**Adjusting the band gap of GaInSeS (R3m) by number of layers**

The aim is to find the number of layers at which the band gap of GaInSeS (R3m) reaches 1.02 eV, within 0.07 eV. This is determined by calculations with PBE+D3 in SIESTA 5.4.2. The atomic positions and cell parameters were fixed at the result of a preceding relaxation with PBE+D3(BJ). Calculations are available only at the following settings: 1, 2, 3 and 4 layers.

A first calculation is carried out at 1 layer. It gives 2.04 eV. At the extreme setting used first, the computed value is too high. The remaining settings lie on a single side, and 3 layers is taken next. It gives 0.98 eV. This result is within the tolerance, and the search ends after two runs.